Which of 10 crystals that contain nitrogen has a Fermi velocity of 7.841 ×10⁵ m/s, to within 0.100 ×10⁵ m/s? To answer this, candidates are calculated one after another with optB88-vdW, using Quantum ESPRESSO 7.5. The table below records the mean nearest-neighbour distance of the candidates, taken from earlier calculations.

| candidate | mean nearest-neighbour distance (Å) |
|---|---|
| WN (NiAs type) | 2.1967 |
| WN (rock salt) | 2.1806 |
| ZrNbCN (P4/mmm) | 2.2656 |
| ZrTaCN (P4/mmm) | 2.2614 |
| MoN (NiAs type) | 2.1834 |
| ZrN (rock salt) | 2.2976 |
| WN (wurtzite) | 2.0020 |
| HfN (rock salt) | 2.2654 |
| WN (WC type) | 2.2053 |
| TaN (rock salt) | 2.2090 |

For crystals that contain nitrogen, a larger mean nearest-neighbour distance has mostly been accompanied by a higher Fermi velocity in earlier results. This relation is used to direct the search. The search started from WN (wurtzite), for which the calculated Fermi velocity is 3.903 ×10⁵ m/s. Since the value falls short of the target, the next candidate was chosen with a larger mean nearest-neighbour distance. This is MoN, at 2.1834 Å, and the result was 6.663 ×10⁵ m/s. A straight line through the last two results places the target at a mean nearest-neighbour distance of about 2.2608 Å. Of the remaining candidates, ZrTaCN comes nearest, at 2.2614 Å, and it gave 8.550 ×10⁵ m/s. A linear estimate from the last two results suggests a mean nearest-neighbour distance of roughly 2.2321 Å. The closest remaining candidate is TaN, with 2.2090 Å, whose calculation yielded 9.600 ×10⁵ m/s. For TaN, the rule of thumb did not hold: the result moved away from the target. Evidently more than the mean nearest-neighbour distance is involved, and the search proceeds. Since the value exceeds the target, the next candidate was chosen with a smaller mean nearest-neighbour distance. This is WN (NiAs type), at 2.1967 Å, and the result was 7.876 ×10⁵ m/s. This crystal meets the requirement, and the search is accordingly closed.